## Finding a crystal with the wanted bulk modulus among crystals that contain beryllium

Out of 13 crystals that contain beryllium, I wanted one whose bulk modulus came to 75.20 GPa within 4.00 GPa. I ran SevenNet-l3i5 calculations in SevenNet, one candidate after another.

The mean nearest-neighbour distance of each candidate was already known from earlier calculations:

| candidate | mean nearest-neighbour distance (Å) |
|---|---|
| BeCu3O4 (P3m1) | 1.83 |
| La2YScBe4O10 (P1) | 1.77 |
| ZnBeS2 (I-42d) | 2.18 |
| MnBe3Se4 (P-43m) | 2.32 |
| MgBe3O4 (P3m1) | 1.66 |
| BeCd2Se2S (I-4m2) | 2.44 |
| Be2Si2AsP3 (Pm) | 2.20 |
| KBe2BH2O3 (R32) | 1.58 |
| MgBeSi2As4 (I-4) | 2.36 |
| Be3CdTe4 (P-43m) | 2.54 |
| BeCdSeS (Pmm2) | 2.31 |
| Mn3BeSe4 (P-43m) | 2.40 |
| Be2Hg2SeS3 (P3m1) | 2.30 |

For crystals that contain beryllium, a larger mean nearest-neighbour distance had mostly gone with a lower bulk modulus in earlier results. I chose candidates with that in mind.

My first pick was Be2Hg2SeS3, with a result of 59.58 GPa. The result fell short, so the next pick was ZnBeS2, which has a smaller mean nearest-neighbour distance (2.18 Å). That gave 77.35 GPa. That matched the target of 75.20 GPa within the tolerance, which made this crystal the answer.